At which strain along [110] under uniaxial stress does the transverse strain of ZnS (zinc blende) come to 0.30 %, to within 0.03 %? We answer this question with PET-MAD-S 1.6 calculations in UPET 0.3.1. Runs may be carried out at -1, -0.5, +0.5 and +1 %, and at no other settings.

We begin at +0.5 %, which yields −0.15 %.
Because a crystal that is stretched in one direction usually shrinks across it, a result that is too low tells us on which side of the current setting to look. The next run uses −1 % and yields 0.29 %.
This agrees with the target within the tolerance, and the search concludes.